We seek, among 14 hafnium-doped crystals, a crystal whose maximum gap near the Fermi level is 2.399 eV, to within 0.100 eV. Candidates are calculated one after another with PBE in Quantum ESPRESSO 7.5.

Earlier calculations give the change in volume per atom of every candidate. These values are collected in the following table.

```
candidate,crystal structure,defect,change in volume (%)
ZrTiO4,I-4m2,"Hf-doped, cell of 30 atoms",-0.2
SrSnO3,cubic perovskite,"Hf-doped, cell of 40 atoms",0.4
ScAlN2,P4/mmm,"Hf-doped, +2% biaxial strain in the (001) plane, cell of 32 atoms",0.3
ZrO2,P4_2/nmc,"Hf-doped, cell of 24 atoms",-0.2
TiVO3,R3c,"Hf-doped, cell of 40 atoms",1.7
BaZrO3,cubic perovskite,"Hf-doped, cell of 35 atoms",-0.2
Li2NbBiO6,R3,"Hf-doped, cell of 40 atoms",0.7
ScAlGa2O6,R3,"Hf-doped, cell of 40 atoms",2.2
Y3ScO6,R3,"Hf-doped, cell of 30 atoms",-0.9
KLaTi2O6,Amm2,"Hf-doped, cell of 30 atoms",2.8
BaTiO3,R3m,"Hf-doped, cell of 35 atoms",1.4
TiO2,P4_2/mnm,"Hf-doped, cell of 24 atoms",2.6
La2O3,P-3m1,"Hf-doped, cell of 30 atoms",-2.5
SrZrO3,Imma,"Hf-doped, cell of 30 atoms",-0.2
```

Among hafnium-doped crystals, a larger change in volume per atom has in earlier results mostly gone together with a smaller maximum gap near the Fermi level. The search draws on this tendency.

1. A first calculation for Hf-doped ScAlGa2O6 gives a maximum gap near the Fermi level of 3.610 eV.
2. The result exceeds the target. We therefore turn to Hf-doped KLaTi2O6, whose change in volume per atom of 2.8 % is larger. Its value is 2.402 eV.

The result falls within the tolerance around the target. This crystal is therefore the one looked for, found after two runs.